# How to set the biaxial strain in the (010) plane so that Co2NiPtSi4 (Pm) reaches a chosen density

To find the biaxial strain in the (010) plane that brings the density of Co2NiPtSi4 (Pm) to 7.90 g/cm³ (within 0.01 g/cm³), I ran a series of PET-OMat-S calculations with UPET 0.3.1. Only the following settings are available for the runs: -1, 0, +1 and +2 %.

The run at 0 % is the starting point, and it yields 7.87 g/cm³. At this point the result is too low. The physics helps here: stretching a crystal usually lowers its density. So -1 % is the sensible next step, and it returns 7.90 g/cm³. That meets the target within the tolerance, and the search ends here.